Our candidates are 8 crystals of space group R3m. The goal is a minimum direct gap of 1.34 eV, within 0.04 eV. Each calculation uses PBE+D3(BJ) in VASP and covers one crystal. The table below gives the known mean atomic mass of each candidate.

```
candidate    mean atomic mass (u)
BaSiN2                         48
Sb3AsTe3Se3                   106
In2PCl                         74
Sb2As2Te5Se                   111
In2PI                          97
AsPTe2Se                       88
LiInPBr                        58
In2PBr                         85
```

Among crystals of space group R3m, a higher mean atomic mass mostly goes with a smaller minimum direct gap, according to earlier results. That helps us pick the next candidate.

First up is Sb2As2Te5Se, with a minimum direct gap of 0.21 eV. Too low. The next candidate should have a lower mean atomic mass. We choose LiInPBr, whose mean atomic mass is 58 u, and get 1.33 eV. That is close enough to 1.34 eV. This crystal is the one we wanted.